At which biaxial strain in the (001) plane does the density of Ta4Ru2N3 (C2/m) reach 13.792 g/cm³, to within 0.020 g/cm³? Calculations with r2SCAN in VASP 6.6.1 are used to find out. Only the settings -0.75, 0, +0.75 and +1.5 % are available for calculation.

The first run, at 0 %, gives 13.996 g/cm³. The current value is too high. It is known that stretching a crystal usually lowers its density, so the appropriate next step is +0.75 %, for which the value is 13.892 g/cm³. The last two points, joined by a straight line, reach the target at about +1.47 %. The closest available setting, +1.5 %, gives 13.783 g/cm³. This is within the tolerance of the target, and the search is complete.

For reference, the runs are gathered below in the sequence in which they were performed.

```
strain (%)	density (g/cm³)
0	13.996
0.75	13.892
1.5	13.783
```